The task: among 12 crystals that contain scandium, find one with an effective hole mass of 0.514 mₑ, within 0.040 mₑ. Each candidate takes a PBEsol calculation in Quantum ESPRESSO, run one after another.

Here is the minimum direct gap of each candidate, as found in earlier calculations.

| candidate | minimum direct gap (eV) |
|---|---|
| YSc2AlN4 (Pm) | 2.01 |
| YSc4In3N8 (Pm) | 1.15 |
| ScGa2InN4 (Pm) | 1.32 |
| Sc2ZnO4 (R3m) | 2.98 |
| NaScO2 (R-3m) | 4.72 |
| Sc5InN6 (Cm) | 1.81 |
| Y2ScGaN4 (R3m) | 1.31 |
| Sc2ZrPbO6 (I-42m) | 2.72 |
| Sc2HfSiO7 (Cm) | 4.70 |
| Y2ScAlO6 (R-3) | 4.42 |
| ScN (P6_3/mmc) | 1.07 |
| YScInN3 (I4mm) | 0.58 |

Earlier results show a rule for crystals that contain scandium: if the minimum direct gap is larger, the effective hole mass is mostly larger too. The choice follows this rule.

We start with YScInN3. Its effective hole mass comes out as 0.377 mₑ. That is too low, so the next crystal should have a larger minimum direct gap: ScN, with 1.07 eV. It gives 0.334 mₑ. ScN does not follow the rule of thumb, since its result is further from the target. So minimum direct gap is only a rough guide, and the search continues. Since the value is too low, the next candidate has a larger minimum direct gap: ScGa2InN4 with 1.32 eV, giving 0.438 mₑ. Since the value is too low, the next candidate has a larger minimum direct gap: YSc2AlN4 with 2.01 eV, giving 0.523 mₑ. This crystal meets the target within the tolerance, and the search ends after four runs.